This search covers 11 crystals that contain aluminium and targets a transverse speed of sound of 2.564 km/s within 0.060 km/s. The transverse speed of sound is calculated for each candidate in turn, with SevenNet-0 in SevenNet.

For each candidate, the volume per atom is already known from earlier calculations:

```
candidate	volume per atom (Å³)
AlCoAg (P3m1)	14.1
Al3InP4 (P-43m)	22.1
ScAlGa4In2O12 (P1)	12.0
Al5NiCu4 (C2/m)	13.7
TiAl3 (Cu3Au type)	15.8
AlGa2InO6 (R3)	10.4
Al2Co (CdI2 type)	13.7
Al2CoCuRu2 (P4/mmm)	13.0
Zr6Hf4VAlN12 (C2)	11.6
Zn2AlCuTe4 (Ama2)	28.8
TaAl (P4/mmm)	16.7
```

Since earlier results for crystals that contain aluminium mostly pair a larger volume per atom with a lower transverse speed of sound, we choose candidates accordingly.

1. Starting with TaAl, we obtain a transverse speed of sound of 1.841 km/s.
2. The result is below the target. Next is Zr6Hf4VAlN12, with a smaller volume per atom of 11.6 Å³, giving 3.185 km/s.
3. By a linear estimate the target lies at a volume per atom of about 14.0 Å³. AlCoAg (14.1 Å³) is the nearest candidate left and gives 1.821 km/s.
4. Drawing a straight line through the latest two results gives a volume per atom of about 12.7 Å³. We calculate Al2CoCuRu2 (13.0 Å³) and obtain 2.585 km/s.

Al2CoCuRu2 meets the target with 2.585 km/s, after four runs.